The question is at which biaxial strain in the (0001) plane the strain normal to the plane of WMoS4 (P-6m2) reaches 0.3 %, within 0.1 %. I answered it with PBE+D3(BJ) calculations in VASP. Runs are possible only at -2, -1, +1 and +2 %.

Starting at −2 % gives 0.7 %. The value so far is too high. Since a crystal that is stretched in a plane usually gets thinner across it, the next run was +1 %, which gave −0.3 %. A straight line through the last two runs reaches the target at about −0.8 %. The nearest available setting is −1 %, which gives 0.3 %. This meets the target of 0.3 % within the tolerance, and the search stops after three runs.

Here are the runs, in the order in which they were made:

| strain (%) | normal strain (%) |
|---|---|
| −2 | 0.7 |
| 1 | −0.3 |
| −1 | 0.3 |